## Screening crystals that contain yttrium for a chosen bulk modulus

I looked among 10 crystals that contain yttrium for a bulk modulus of 149.96 GPa, within 2.00 GPa. The bulk modulus was calculated for one candidate after another, with MACE-MPA-0+D3(BJ) in MACE.

Values of the volume per atom from earlier calculations are available for all candidates. They are listed here.

```
candidate,structure,volume per atom (Å³)
LuYO3,C2/m,13.0
YAlGa2O6,R3,10.4
LuYO3,R3c,14.0
YAl2InO6,Cm,12.5
YGaO3,C2/m,13.7
YSc2N3,C2/m,12.4
LuY3O6,R3,14.3
YScInN3,Imm2,12.8
CaY4CdSe8,F-43m,29.4
Y2AlInN4,R3m,12.5
```

For crystals that contain yttrium, earlier results indicate that a larger volume per atom mostly goes with a smaller value of bulk modulus, and I chose the candidates with this in mind.

A first run for Y2AlInN4 gives 184.35 GPa. The result lies above the target, so the next candidate was LuYO3 (R3c), with a larger volume per atom of 14.0 Å³. Its result is 150.35 GPa. This crystal is the one I was looking for.